Calculations with MACE-MPA-0 in MACE were run on one candidate at a time to find which of 12 crystals that contain gallium had a mean nearest-neighbour distance of 2.3010 Å, within 0.0200 Å.

The table below gives the known mean atomic mass of each candidate.

```
candidate    structure  mean atomic mass (u)
Mn3Ga4            Immm                  63.4
Ga2BAs3           P3m1                  62.5
Ga3Bi2As          Imm2                 117.0
Al2Ga3Sb5           C2                  87.2
Y2AlGa2N5         R-3m                  41.4
Sc2GaPt8Sb         R3m                 153.5
AlGaB2N4          Amm2                  21.8
SrGa2As2        P2_1/c                  75.4
Ga5As3N2            C2                  60.1
Ga3PN2           I-4m2                  44.7
AlGa2In3As6         P1                  80.0
ScGaN2           Fd-3m                  35.7
```

Earlier results for crystals that contain gallium showed that those with a higher mean atomic mass mostly had a larger mean nearest-neighbour distance. This guided the choice of candidates.

1. Starting with Ga3PN2, the result was 2.0685 Å.
2. To bring the value up toward the target, SrGa2As2 was taken next for its higher mean atomic mass of 75.4 u. The result was 2.6334 Å.
3. A straight line through the last two results put the target at a mean atomic mass of about 57.3 u. Of the remaining candidates, Ga5As3N2 came nearest, with 60.1 u, and it gave 2.1550 Å.
4. The last two results, joined by a straight line, suggested a mean atomic mass of about 64.8 u. The next run was therefore for Mn3Ga4, at 63.4 u, and gave 2.5382 Å.
5. The value was too high. The search moved to a lower mean atomic mass with Ga2BAs3 (62.5 u), which gave 2.2970 Å.

Its result lay close enough to the target of 2.3010 Å, so this was the crystal that was looked for.